Using PET-OMAD-S in UPET, we work through 9 crystals of space group I-4m2, one at a time, in search of a maximum zone-centre phonon frequency without LO shift of 313.9 cm⁻¹ within 10.0 cm⁻¹. For each candidate, the bulk modulus is already known from earlier calculations:

| candidate | bulk modulus (GPa) |
|---|---|
| MgCd2Te2S | 43.32 |
| MgHg2S3 | 57.23 |
| HfPdRuSi2 | 187.62 |
| La3Ge2N3O4 | 202.39 |
| MgCd2Te3 | 38.33 |
| Al3Ga2In2Sb7 | 46.27 |
| Ge4SnC | 78.66 |
| Si4GeSn | 73.68 |
| AlIn6Sb7 | 44.94 |

Among crystals of space group I-4m2, a higher bulk modulus mostly goes with a higher maximum zone-centre phonon frequency without LO shift, according to earlier results. The search uses this to pick the next candidate. The first candidate is MgCd2Te3, and its maximum zone-centre phonon frequency without LO shift comes out as 256.6 cm⁻¹. To bring the result up, we take a crystal with a higher bulk modulus, namely MgHg2S3 at 57.23 GPa. Its result is 343.7 cm⁻¹. From a linear estimate through the last two results, the target lies at a bulk modulus of about 50.76 GPa. The closest remaining crystal, Al3Ga2In2Sb7 (46.27 GPa), gives 318.0 cm⁻¹. This crystal is the one the search looks for, so it ends here.